### Search among zinc-doped crystals for a given maximum gap near the Fermi level

This experiment searches 13 zinc-doped crystals for a maximum gap near the Fermi level of 5.194 eV, with a tolerance of 0.200 eV. The maximum gap near the Fermi level of each candidate is obtained separately with r2SCAN in VASP.

The candidates and their change in volume per atom, as obtained in earlier calculations, are set out below.

```
candidate,crystal structure,defect,change in volume (%)
Sr2NiWO6,I4/m,"Zn-doped, cell of 40 atoms",0.60
CsRbAgSbCl6,F-43m,"Zn-doped, cell of 40 atoms",-4.21
AlGa3In4N8,P3m1,"Zn-doped, cell of 48 atoms",-1.34
Al3As2P,I-4m2,"Zn-doped, cell of 30 atoms",-0.10
AlN,rock salt,"Zn-doped, cell of 32 atoms",1.40
AlBO3,R-3c,"Zn-doped, cell of 40 atoms",2.93
CdS,rock salt,"Zn-doped, cell of 32 atoms",-0.57
AlGa2As3,P6_3mc,"Zn-doped, cell of 36 atoms",-0.20
MgSiO3,C2/c,"Zn-doped, cell of 40 atoms",0.44
Al2GaInN4,I-4,"Zn-doped, cell of 32 atoms",0.96
CdHgS2,R3m,"Zn-doped, cell of 28 atoms",-2.09
Ga2CdSe4,I-4,"Zn-doped, cell of 35 atoms",-0.48
AlP,wurtzite,"Zn-doped, cell of 36 atoms",-0.14
```

Among zinc-doped crystals, earlier calculations indicate that a larger change in volume per atom usually goes with a larger maximum gap near the Fermi level, and the search is guided accordingly.

The search starts with Zn-doped CsRbAgSbCl6, which gives 1.510 eV. This is too low, so a crystal with a larger change in volume per atom is taken next: Zn-doped CdS, with -0.57 %. It gives 0.717 eV. For Zn-doped CdS the value moved in the wrong direction. The change in volume per atom is thus not the only factor, and further candidates are calculated. Since the value lies below the target, Zn-doped AlBO3 is chosen for its larger change in volume per atom of 2.93 %. Its result is 6.182 eV. Above target. Next: Zn-doped AlN, smaller change in volume per atom (1.40 %). Result: 5.315 eV. This crystal meets the target of 5.194 eV, which concludes the search after four runs.